Here is the search for an effective electron mass of 0.891 mₑ, within 0.050 mₑ, among 11 crystals of three elements. Each candidate was calculated in turn with PBEsol in VASP. For each candidate, the band gap is known from previous calculations:

| candidate | band gap (eV) |
|---|---|
| YNbO4 (P-42_1m) | 2.50 |
| InTl2I3 (Cmmm) | 0.85 |
| Sc3SbO6 (R3) | 2.59 |
| Cd3Se2S (I-4m2) | 0.61 |
| Sc2CS (P3m1) | 1.22 |
| ZrSn5N8 (F-43m) | 0.75 |
| Cs3AgO (P6_3/mmc) | 1.48 |
| SrClF (P4/nmm) | 5.73 |
| MgBe3Se4 (P-43m) | 2.59 |
| Ge2As2O (Cmc2_1) | 0.46 |
| Mg2FeH6 (Fm-3m) | 1.77 |

For crystals of three elements, previous results suggest that the band gap and the effective electron mass mostly rise together. Candidates with a larger band gap should therefore have a larger effective electron mass, and I chose on that basis.

1. First up was Sc3SbO6, with a result of 1.309 mₑ.
2. With the result too high, Cs3AgO came next because of its smaller band gap (1.48 eV). It gave 0.594 mₑ.
3. A linear estimate from the last two results gives a band gap of about 1.94 eV. The nearest candidate still left was Mg2FeH6 (1.77 eV), which gave 0.864 mₑ.

That puts it within the tolerance, so I stopped the search with this crystal.